Finding a crystal with a chosen minimum direct gap among crystals that contain sulfur

Using Quantum ESPRESSO 7.5 with PBE+D3(BJ), we calculate the minimum direct gap of one candidate at a time until one of the 12 crystals that contain sulfur comes within 0.100 eV of 2.088 eV.

The following table gives the volume per atom for each candidate, as obtained in earlier calculations.

```
candidate,structure,volume per atom (Å³)
Mg2SeS,P-4m2,23.974
GeSnS4,P2/m,20.952
As2S3,P-1,23.618
Bi4Te3S3,R3m,29.167
GeSn3S8,P2/m,21.735
In4Se3S,Pm,28.431
In6TeSe4S,Cm,26.293
Be3CS,P3m1,10.092
SnS2,Fd-3m,23.119
CaS,rock salt,22.331
LiS2ClO2,Imm2,20.926
Ga6In2Se5S3,P3m1,24.350
```

Among crystals that contain sulfur, a larger volume per atom has mostly gone with a smaller minimum direct gap in earlier results. This tells us where to look first.

The first candidate is GeSnS4, and its minimum direct gap comes out as 1.049 eV. To bring the result up, we pick a crystal with a smaller volume per atom, namely LiS2ClO2 at 20.926 Å³. The calculation gives 2.151 eV. This result agrees with 2.088 eV within the tolerance, and the search ends with this crystal after two runs.